Using PBEsol in GPAW 26.7.0, we search for the share of Sn replaced by Ge at which the mean nearest-neighbour distance of Si3Sn3N8 (Pm) lies within 0.003 Å of 1.770 Å. In this exercise the calculations can be carried out only at the settings 0, 33.3, 66.7 and 100 %, so the answer must be chosen from among these values.

Starting at 0 %, we find 1.820 Å. The first run sat at the very edge of the available settings, and its value came out too high. That leaves only one direction in which to move, so the next run uses 66.7 %. The result is 1.783 Å. The straight line through the two latest runs meets the target at about 90 %. Taking the nearest available setting, 100 %, we find 1.769 Å. This is within the tolerance of the target, so the search ends here.